Aim: find which of 8 crystals that contain silicon has a mean nearest-neighbour distance of 2.77 Å, within 0.02 Å. The mean nearest-neighbour distance is calculated with optB86b-vdW in VASP 6.6.1, one candidate at a time. Known mean atomic mass of the candidates:

```
candidate,structure,mean atomic mass (u)
SiPb3,R3m,162.4
SiGe3,P3m1,61.5
TiSiN2O,Cc,24.0
NiPdSiGe,Pmm2,66.5
Si6GeSn,Cm,45.0
Si5Ge2SnC4,P3m1,37.7
HgSiN2,P-6m2,64.2
SrZn2Si2,P-3m1,54.9
```

Earlier data on crystals that contain silicon: mean atomic mass and mean nearest-neighbour distance mostly rise together. So a higher mean atomic mass points to a larger mean nearest-neighbour distance. This guides the selection. First candidate: Si5Ge2SnC4. Its mean nearest-neighbour distance comes out at 2.04 Å. The last result is too low, so the search moves to a higher mean atomic mass. SiPb3 (162.4 u) gives 2.78 Å. It matches 2.77 Å within the tolerance. The search ends with this crystal.